Goal: a volume per atom of 33.894 Å³ (tolerance 0.060 Å³) for Cd3HgTe4 (Cm), by adjusting the biaxial strain in the (100) plane. Method: PBEsol in VASP 6.6.1. In this setup, runs are possible only at -1, 0, +1 and +2 %.

I started at +2 % and obtained 35.110 Å³.

So far the result is too high. It is known that stretching a crystal usually gives it more volume. On that basis I continued with +1 %, which gave 34.709 Å³.

A straight line through the last two runs reaches the target at about -1.0 %. The nearest available setting is -1 %, which gave 33.910 Å³.

The result lies within the tolerance of the target, so no further runs are needed.

Below I list the complete set of runs described so far, ordered as they were made.

| strain (%) | volume per atom (Å³) |
|---|---|
| 2 | 35.110 |
| 1 | 34.709 |
| -1 | 33.910 |